### Finding the pressure that gives InP (wurtzite) a target mean nearest-neighbour distance

Using tblite at the GFN1-xTB level, we search for the pressure that brings the mean nearest-neighbour distance of InP (wurtzite) to 2.588 Å within 0.001 Å. We considered exclusively the values 0, 0.5, 1 and 1.5 GPa.

A first calculation at 1.5 GPa returns 2.570 Å.

Because pressure usually brings the atoms closer together, a result that is too low points to 1 GPa as the next setting. This run gives 2.576 Å.

A straight line through the last two runs reaches the target near 0.00 GPa. The nearest available setting, 0 GPa, gives 2.588 Å.

The result agrees with the target of 2.588 Å within the tolerance, and the search is complete.